This part of the data set records a search for the biaxial strain in the (001) plane that brings the mean nearest-neighbour distance of HfTiPb2O6 (P4mm) to 2.0445 Å, to within 0.0020 Å, using calculations with PBEsol in Quantum ESPRESSO. Runs can be carried out at -2, -1, 0, +1 and +2 % and at no other settings.

The initial run is made at 0 % and gives 2.0413 Å.

The result up to here was too low. Given that stretching a crystal usually moves its atoms apart, the appropriate next setting was +1 %, and it gave 2.0492 Å.

Although the target of 2.0445 Å lies between the results of 0 % and +1 %, which are neighbours among the available settings, neither result is within the tolerance, so no setting was found. Of the two, 0 % is closer, at 2.0413 Å, and a straight line through both results reaches the target near +0.4 %.